Among 9 crystals of four elements, one with a band gap within 0.060 eV of 1.058 eV is sought. Calculations with PBE in GPAW 26.7.0 are run for one candidate at a time. Earlier calculations give the mean nearest-neighbour distance for every candidate, as listed here.

\begin{tabular}{lr}
\hline
candidate & mean nearest-neighbour distance (Å) \\
\hline
Ti3Pt3SiGe2 (C222\_1) & 2.56 \\
Na4PdPtAs4 (C2/m) & 2.73 \\
Co2ReWP2 (Pmn2\_1) & 2.23 \\
Na2CuSbI6 (P4/m) & 3.03 \\
MgAl4SnO8 (F-43m) & 1.99 \\
Al6Co3AgIr2 (P-3m1) & 2.54 \\
Zr2NbVSi4 (Pmmm) & 2.65 \\
AlGaInN3 (P3m1) & 1.98 \\
SrTi2SnO6 (P4/mmm) & 2.13 \\
\hline
\end{tabular}

For crystals of four elements, earlier results suggest that the band gap is mostly smaller where the mean nearest-neighbour distance is larger. Candidates are chosen with this in mind. A first calculation for MgAl4SnO8 yields a band gap of 1.639 eV. Too high. The search turns to Co2ReWP2, whose mean nearest-neighbour distance of 2.23 Å is larger, and finds 0.000 eV. Drawing a straight line through the last two points, the target lies near a mean nearest-neighbour distance of 2.08 Å. The closest candidate left is SrTi2SnO6, at 2.13 Å, with a result of 1.585 eV. The search closes here with no crystal found, after three runs. Expected range for mean nearest-neighbour distance, from the results and the search rule: 2.13 Å to 2.23 Å. No candidate that is still untried lies within it. Closest result: 1.585 eV, for SrTi2SnO6.